I looked for the pressure at which H4C8N (P-1) has a minimum optical phonon frequency of 83.93 cm⁻¹, allowing 2.00 cm⁻¹ either way, and used r2SCAN+D3(BJ) in the unnamed plane-wave code for every run. Runs can be done at 0, 1, 2 and 3 GPa and at no other setting.

At 0 GPa, the first run gave 50.46 cm⁻¹. The first run, made at the limit of the available settings, produced a value that was too low. All remaining candidates therefore lay on one side of it, and of these I took 1 GPa, which gave 67.17 cm⁻¹. The last two runs put the target at about 2.0 GPa on a straight line. At 2 GPa, the nearest available setting, I got 76.42 cm⁻¹. A linear estimate from the last two runs points to about 2.8 GPa. I used 3 GPa, the closest available setting, and it gave 83.04 cm⁻¹. Since this lies within the tolerance, no further runs were needed. The search took four runs in total.

For reference, here are all of these runs in the order they were carried out.

| pressure (GPa) | min. optical phonon at Γ (cm⁻¹) |
|---|---|
| 0 | 50.46 |
| 1 | 67.17 |
| 2 | 76.42 |
| 3 | 83.04 |